Out of 13 crystals of two elements, I want one whose bulk modulus comes to 181 GPa within 10 GPa. The calculations use WC in SIESTA 5.4.2, and I do them for one candidate at a time. The candidates and their volumes per atom, taken from earlier calculations, are listed below.

<table>
<tr><th>candidate</th><th>structure</th><th>volume per atom (Å³)</th></tr>
<tr><td>Li2Lu</td><td>cubic Laves</td><td>21.61</td></tr>
<tr><td>CuO</td><td>P4_2/mmc</td><td>10.74</td></tr>
<tr><td>SiC</td><td>rock salt</td><td>8.35</td></tr>
<tr><td>LiPd</td><td>R-3m</td><td>13.55</td></tr>
<tr><td>SnO2</td><td>P4_2/mnm</td><td>12.44</td></tr>
<tr><td>VMn</td><td>CsCl type</td><td>11.52</td></tr>
<tr><td>Ag3Bi</td><td>Cu3Au type</td><td>20.00</td></tr>
<tr><td>BN</td><td>rock salt</td><td>5.36</td></tr>
<tr><td>BaIn3</td><td>Cu3Au type</td><td>30.15</td></tr>
<tr><td>GaSb</td><td>wurtzite</td><td>29.04</td></tr>
<tr><td>MgO</td><td>zinc blende</td><td>12.21</td></tr>
<tr><td>Al2S3</td><td>R-3c</td><td>17.40</td></tr>
<tr><td>NbW</td><td>CsCl type</td><td>16.64</td></tr>
</table>

Earlier results for crystals of two elements show that those with a larger volume per atom mostly have a lower bulk modulus. This relation guides the choice among the candidates.

The first calculation, for Al2S3, gives a bulk modulus of 101 GPa.

Since the result is below the target, I picked a crystal with a smaller volume per atom: VMn, at 11.52 Å³. It gives 272 GPa.

From the last two runs, a straight line reaches the target at a volume per atom of about 14.65 Å³. I took LiPd (13.55 Å³), the nearest one left, and got 91 GPa.

A straight line through the last two points gives a target volume per atom of roughly 12.54 Å³. Among those left, SnO2 is closest at 12.44 Å³, and its result is 181 GPa.

That is within tolerance of the target, so this is the crystal the search was for.